Using GPAW with r2SCAN, we search for the biaxial strain in the (001) plane at which SiO2 (C222_1) reaches a minimum direct gap of 6.43 eV, within 0.01 eV. Calculations are available only at the following settings: -2, -1, 0, +1 and +2 %.

A first run at −1 % yields 6.39 eV.

Too low, then. One result alone does not show the direction, so the next run is at −2 %. The result is 6.43 eV. That is close enough to 6.43 eV, and the search stops after two runs.